Which biaxial strain in the (001) plane brings the strain normal to the plane of ZrHf4N5 (I4/m) to 0.583 %, within 0.060 %, can be answered with r2SCAN calculations in VASP 6.6.1, and that is what was done here. Runs are only possible at -1.6, -0.8, +0.8 and +1.6 %, so the answer has to come from one of those settings.

The search begins at +0.8 %, which gives -0.319 %. The value so far is too low, and since a crystal that is stretched in a plane usually gets thinner across it, the next setting to try is -0.8 %, which gives 0.319 %. Following a linear estimate based on the last two runs, the target lies near -1.46 %. The nearest available choice, -1.6 %, gives 0.623 %. That falls within the tolerance, so no further runs are needed.

The table below lists every run from the steps above, in the order they were carried out.

```
strain (%),normal strain (%)
0.8,-0.319
-0.8,0.319
-1.6,0.623
```